For C (diamond), we search for the pressure that gives a band gap of 7.769 eV within 0.007 eV. The runs use non-SCC DFTB in DFTB+. Calculations are available only at 0, 2, 4, 6 and 8 GPa.

Run one uses 0 GPa and gives 7.756 eV. The search began at an end of the available settings. That result falls short of the target. The next candidate is 2 GPa, on the only side left. It yields 7.790 eV. Between the neighbouring settings 0 GPa and 2 GPa, the result passes through the target of 7.769 eV. Neither setting is within the tolerance. The nearest result is 7.756 eV at 0 GPa. By linear interpolation, the target would be reached at about 0.8 GPa.